At what pressure does the density of Ta (bcc) reach 16.67 g/cm³, within 0.03 g/cm³? This is determined by calculations with PBE in CP2K. The runs are restricted to the settings 0, 2, 4, 6 and 8 GPa. Intermediate values cannot be computed.

The first run, at 0 GPa, gives 16.51 g/cm³.

The value obtained is too low. Physically, pressure raises the density. The search accordingly proceeds to 4 GPa, with a result of 16.84 g/cm³.

A linear estimate through the two latest runs gives about 1.9 GPa. The run at the nearest setting, 2 GPa, yields 16.68 g/cm³.

This value meets the tolerance, and no further runs are needed.

The following table gives every run described so far, in order of execution.

```
pressure (GPa)	density (g/cm³)
0	16.51
4	16.84
2	16.68
```